Calculations with PBE0@PBE in GPAW are used to find which of 11 films that contain phosphorus reaches an ionisation energy of 6.585 eV, within 0.100 eV. We go through the candidates one by one. The crystal structures were relaxed beforehand with r2SCAN, a different method from the one used for these values.

For every candidate, the band gap is already known from earlier calculations. Here they are.

| candidate | crystal structure | film | band gap (eV) |
|---|---|---|---|
| P3N5(100) | Imm2 | 5.2 Å | 3.868 |
| HgP4(010) | P2_1/c | 13.0 Å | 1.735 |
| Sr3P4(010) | Fdd2 | 4.3 Å | 2.720 |
| K4HgP2(11-20) | R-3m | 11.2 Å | 1.847 |
| Al2InBP4(11-20) | P3m1 | 5.6 Å | 1.764 |
| CaCd2P2(11-20) | P-3m1 | 6.5 Å | 1.746 |
| Ca2PI(11-20) | R-3m | 17.2 Å | 3.006 |
| Mg4PBr5(10-10) | P-62m | 13.6 Å | 3.927 |
| In2AsP(11-20) | P3m1 | 6.3 Å | 2.412 |
| AlGaIn2P4(010) | Cm | 10.1 Å | 2.429 |
| Al4As3P(010) | Cm | 4.0 Å | 3.519 |

For films that contain phosphorus, earlier results suggest a pattern. Where the band gap is larger, the ionisation energy is mostly higher as well. We let this guide the search.

1. The first candidate is AlGaIn2P4(010), which gives 6.133 eV.
2. That is too low, so next we pick a crystal with a larger band gap: Sr3P4(010), at 2.720 eV. It gives 3.948 eV.
3. This is a setback. Sr3P4(010) lands further from the target, contrary to the rule of thumb, which shows that the band gap is not the only factor. We keep searching. We are below the target, so the next crystal should have a larger band gap. P3N5(100) fits, with 3.868 eV, and gives 7.973 eV.
4. A linear estimate from the last two results points to a band gap of about 3.472 eV. Among the remaining crystals, Al4As3P(010) is closest at 3.519 eV, and it yields 6.585 eV.

That is close enough to 6.585 eV, and the search ends with this crystal.